The aim is to find the biaxial strain in the (001) plane at which MgZnCdO3 (Cmc2_1) has a mean nearest-neighbour distance of 2.003 Å, to within 0.002 Å. Calculations were performed with MACE-MPA-0+D3(BJ) using MACE. Results exist for the settings -3, -1.5, 0, +1.5 and +3 % only. Intermediate settings were not computed.

A first calculation at −3 % gives 1.992 Å. As stretching a crystal usually moves its atoms apart, and the value obtained so far was too low, the search continued with 0 %. The result was 2.014 Å.

A straight line through the last two runs reaches the target at about −1.5 %. The nearest available setting is −1.5 %, which gives 2.003 Å. As the result falls within the tolerance, the search is complete.